Calculations with PBEsol in GPAW 26.7.0 are used, one candidate at a time, to find which of 10 crystals of the Cu3Au type that contain iridium reaches a volume per atom of 14.122 Å³, allowing 0.070 Å³.

For each candidate, the table gives the mean atomic mass, which is known in advance.

```json
[
  {"candidate": "Ir3Pb", "mean atomic mass (u)": 196.0},
  {"candidate": "ZrIr3", "mean atomic mass (u)": 167.0},
  {"candidate": "MnIr3", "mean atomic mass (u)": 157.9},
  {"candidate": "CoIr3", "mean atomic mass (u)": 158.9},
  {"candidate": "Ir3Mo", "mean atomic mass (u)": 168.2},
  {"candidate": "NbIr3", "mean atomic mass (u)": 167.4},
  {"candidate": "GaIr3", "mean atomic mass (u)": 161.6},
  {"candidate": "InIr3", "mean atomic mass (u)": 172.9},
  {"candidate": "Ir3W", "mean atomic mass (u)": 190.1},
  {"candidate": "Rh3Ir", "mean atomic mass (u)": 125.2}
]
```

Among crystals of the Cu3Au type that contain iridium, a higher mean atomic mass has generally gone together with a larger volume per atom in earlier results, which helps to decide which candidate to try.

The search opens with Ir3Mo, for which the result is 14.216 Å³.

The value is too high, which points to a lower mean atomic mass. The next choice, ZrIr3 at 167.0 u, yields 15.165 Å³.

With ZrIr3 the value went the wrong way, despite what the mean atomic mass suggested, so more than the mean atomic mass is at work here. Further candidates follow. Since the result lies above the target, the next candidate should have a lower mean atomic mass. The crystal CoIr3, with 158.9 u, gives 13.153 Å³.

A straight line through the last two results puts the target at a mean atomic mass of about 162.8 u. Of the candidates left, GaIr3 comes nearest, at 161.6 u, and gives 14.109 Å³.

The result lies within the allowed deviation from the target, and this crystal ends the search.